To see where the volume per atom of MgZnO2 (R-3m) comes to 9.545 Å³ within 0.020 Å³, I varied the biaxial strain in the (0001) plane and calculated each case with PBEsol in VASP 6.6.1. Of all the settings, only 0, +0.8, +1.6 and +2.4 % are open to me for runs.

The first calculation was at +0.8 %. It came out at 9.646 Å³. The value so far was too high. Since stretching a crystal usually gives it more volume, I knew which side to go to, and the next run at 0 % gave 9.540 Å³. Close enough to the target, so I stopped here.